The target is a lattice parameter c of 48.57 Å for Si9Pb (R3m), within 0.05 Å. The setting to vary is pressure. Each run uses PET-MAD-S 1.6 in UPET. The settings at which a calculation may be performed are restricted to 0, 2, 4 and 6 GPa.

The first result is 48.96 Å. It comes from the run at 0 GPa. So far the result was too high. It is known that pressure usually shortens the lattice parameters. That pointed to 2 GPa as the next setting. The run gave 48.57 Å. The target is 48.57 Å, and this is within the tolerance. We stop here.